# A screen of crystals of four elements by volume per atom

In this part we want to find which of 13 crystals of four elements has a volume per atom of 20.3 Å³, within 1.0 Å³. The volume per atom is calculated for one candidate at a time with rVV10 in the unnamed code.

Here is the mean atomic mass of each candidate, which is known before the search starts.

```json
[
  {"candidate": "H2C11OF4 (P-1)", "mean atomic mass (u)": 12.56},
  {"candidate": "SrPbPBr (Pmm2)", "mean atomic mass (u)": 101.42},
  {"candidate": "BaPbPCl (Pmm2)", "mean atomic mass (u)": 102.74},
  {"candidate": "HfVSe2S2 (P-3m1)", "mean atomic mass (u)": 75.25},
  {"candidate": "SrPbPI (Pmm2)", "mean atomic mass (u)": 113.17},
  {"candidate": "TiMoSe2S2 (P3m1)", "mean atomic mass (u)": 60.98},
  {"candidate": "Fe2As2Br3N3 (P1)", "mean atomic mass (u)": 54.33},
  {"candidate": "Zr2Sn2SeS7 (P3m1)", "mean atomic mass (u)": 60.27},
  {"candidate": "BaPbNCl (Pmm2)", "mean atomic mass (u)": 98.50},
  {"candidate": "Ti4ZnPbN2 (P-6m2)", "mean atomic mass (u)": 61.51},
  {"candidate": "Al3BSb2N2 (Pm)", "mean atomic mass (u)": 45.41},
  {"candidate": "H2C4SN (P2_1/c)", "mean atomic mass (u)": 12.02},
  {"candidate": "Fe2P2Br3N3 (Cm)", "mean atomic mass (u)": 45.54}
]
```

For crystals of four elements, a higher mean atomic mass usually goes along with a larger volume per atom, based on earlier results. This helped us choose the next candidate.

1. We started with SrPbPI, which gives 44.1 Å³.
2. This is too high, so next we tried a crystal with a lower mean atomic mass: Fe2P2Br3N3, whose mean atomic mass is 45.54 u. It gives 20.5 Å³.

This crystal fits the target of 20.3 Å³, and the search ends after two runs.